Finding the pressure that gives Ru (hcp) a set mean nearest-neighbour distance

We look for the pressure that brings the mean nearest-neighbour distance of Ru (hcp) to 2.650 Å, to within 0.001 Å, with PBE calculations run in VASP. The available settings are 0, 2.5, 5, 7.5 and 10 GPa, and no others.

We start at 0 GPa and obtain 2.661 Å. The value so far is too high. Since pressure usually brings the atoms closer together, the next setting is 2.5 GPa, which gives 2.654 Å. A linear estimate based on the last two runs gives about 3.9 GPa. The closest setting available is 5 GPa, with 2.648 Å. Neither 2.5 GPa nor 5 GPa, two neighbouring settings, gives a result within the tolerance, although 2.650 Å lies between their results. 5 GPa comes closest with 2.648 Å. The interpolated setting is about 4.2 GPa.